I went looking among 11 crystals of four elements for one with a mean nearest-neighbour distance of 1.5791 Å (tolerance 0.0300 Å), running VASP with PBEsol on one candidate after another.

The table below gives the mean atomic mass of each candidate, known before the search.

```
candidate    structure  mean atomic mass (u)
Ni2PdPtGe4          Pm                  88.7
Ga2In5SbAs6        R3m                  91.8
Zr2TiSiO8          I-4                  32.2
GaCuSn2O6         Pmm2                  46.7
KCNO               R3m                  20.3
MnAlAgPt         F-43m                  96.2
Cd5SnSeS5           Cm                  76.7
Ga4CdSb4S          R3m                  91.0
Co2NiMo2Si4       P3m1                  53.4
Sc2Al3In2N7        R3m                  35.6
LiMgAgTe2         C2/m                  78.9
```

From what we already know about crystals of four elements, a larger mean nearest-neighbour distance usually comes with a higher mean atomic mass. That guided the next pick.

For GaCuSn2O6, my first calculation, I got 2.0239 Å. The result exceeded the target, and a candidate with a lower mean atomic mass was chosen, KCNO at 20.3 u. This gave 1.5986 Å. So this one fits, and I did not need to look further.